# Finding the pressure at which Si4SnC5 (R3m) reaches a given band gap

In this exercise we look for the pressure at which Si4SnC5 (R3m) has a band gap of 0.966 eV, within 0.008 eV. The calculations are done with PBE in the unnamed code. In this exercise the calculations can be carried out only at the settings 0, 3, 6, 9 and 12 GPa, so the answer must be chosen from among these values.

A first calculation at 0 GPa yields 1.089 eV.

With the first setting taken from one end of the range, the value it gives is too high, and so the search can only continue in one direction. Moving on to 6 GPa, we obtain 1.005 eV.

A straight line through the last two runs reaches the target at about 8.8 GPa. The nearest available setting is 9 GPa, and it gives 0.965 eV.

This meets the target: at 9 GPa the value is 0.965 eV, after three runs in all.